The band gap of 10 crystals that contain germanium is calculated one candidate at a time, with PBE in GPAW, until one reaches 0.536 eV within 0.020 eV. The crystal structures had been relaxed with r2SCAN before these calculations. The mean atomic mass of each candidate is already known:

```
candidate          structure  mean atomic mass (u)
Si2Ge2Sn                  Cm                  64.0
SiGeO4                    C2                  27.5
SiGe                wurtzite                  50.4
PtRuSiGe                P2_1                  99.2
CsGeBr3     cubic perovskite                  89.1
Si2Ge3Sn              Pmn2_1                  65.5
Si3Ge                    R3m                  39.2
GePb2C                 P-4m2                 124.8
HfTiSi2Ge2                P2                  71.3
WSiGe                   Ibam                  94.9
```

Among crystals that contain germanium, those with a higher mean atomic mass have mostly had a smaller band gap in earlier results, and the search uses this. The search starts with Si2Ge2Sn, which gives 0.268 eV. The value lies below the target, so SiGe is chosen for its lower mean atomic mass, 50.4 u. It yields 0.546 eV. This meets the target within the tolerance, so the search ends here with this crystal.